### Searching crystals of space group R3m that contain silver for a target density of states near the Fermi level

Which of 13 crystals of space group R3m that contain silver has a density of states near the Fermi level of 0.511 states/eV per atom, within 0.020 states/eV per atom? The density of states near the Fermi level is calculated with PBE in GPAW 26.7.0, one candidate at a time. For all candidates, the mean atomic mass is known in advance:

\begin{tabular}{lr}
\hline
candidate & mean atomic mass (u) \\
\hline
GaAg3Au3Sb & 138.25 \\
AgRuSO & 64.25 \\
AlCoAg & 64.59 \\
AlNiAg & 64.52 \\
AgSnTeSe & 108.29 \\
Ni3Ag3Sn2 & 92.14 \\
NiAgAsBr & 80.35 \\
AlAgAu & 110.61 \\
Cd2AgAuSb2 & 128.86 \\
AlCuAg & 66.13 \\
Cd2AgAuBi2 & 157.94 \\
Cu3Ag3Sn2 & 93.96 \\
Cd2AgAuAs2 & 113.25 \\
\hline
\end{tabular}

Among crystals of space group R3m that contain silver, a higher mean atomic mass mostly goes with a lower density of states near the Fermi level, as earlier results show. The search uses this to pick candidates. The first candidate is Cu3Ag3Sn2, with a density of states near the Fermi level of 0.232 states/eV per atom. The result is too low. With a lower mean atomic mass of 64.25 u, AgRuSO is next and gives 0.502 states/eV per atom. Its value matches the target of 0.511 states/eV per atom within the tolerance, so this is the crystal we were looking for.